We want to find the biaxial strain in the (0001) plane at which SiGe3O8 (R-3) has a minimum direct gap of 2.80 eV, give or take 0.05 eV. To get there we run HSE06@PBE calculations in GPAW. One thing to keep in mind is that the structures were relaxed with PBEsol before these calculations were done. Keep in mind that runs are possible only at -2.4, -1.2, 0, +1.2 and +2.4 %, and at no other setting.

A first run at 0 % gives 3.37 eV. The result is too high, and we need a second point to know which way to move. At +2.4 % we get 2.79 eV. This one is on target: +2.4 % gives 2.79 eV. In all, we needed two runs.